Which of the single layers has the ionisation energy we want

Among 9 single layers, which one has an ionisation energy of 6.1 eV, within 0.1 eV? We calculate the ionisation energy one candidate at a time with LAK in VASP. The starting point is a set of structures relaxed with LDA, a different method from the one behind these results.

Each candidate's band gap is already known from earlier calculations, and the table below lists them:

```
candidate,band gap (eV)
GeS,0.8
ZrSeS,1.1
ZrHf4S10,1.7
Zr2PtSnS8,1.4
GeSe,0.8
GeSeS,0.5
HfSeS,1.3
SnSeS,1.6
Zr2PtSnSe8,0.8
```

So, going by earlier results for single layers, a larger band gap mostly means a higher ionisation energy, and that is how the candidate is chosen.

1. We start with Zr2PtSnSe8, and its ionisation energy comes out as 5.7 eV.
2. The value is too low. The next choice is therefore ZrSeS, which has a larger band gap of 1.1 eV, and its result is 6.2 eV.

So the search stops here, since this crystal is the one we were after, found after two runs.